The goal is a volume per atom of 8.98 Å³ for MgAl2O4 (Imma), within 0.02 Å³. The setting varied is the biaxial strain in the (010) plane. Calculations use rigid-ion Morse in LAMMPS. Only the settings -1.2, 0, +1.2 and +2.4 % are available for runs.

At 0 %, the first run gives 9.12 Å³.

The value so far is too high. Since stretching a crystal usually gives it more volume, the next setting is taken from the side this points to. That setting is −1.2 %. It gives 8.98 Å³. The result is close enough to the target. The search finishes after two runs.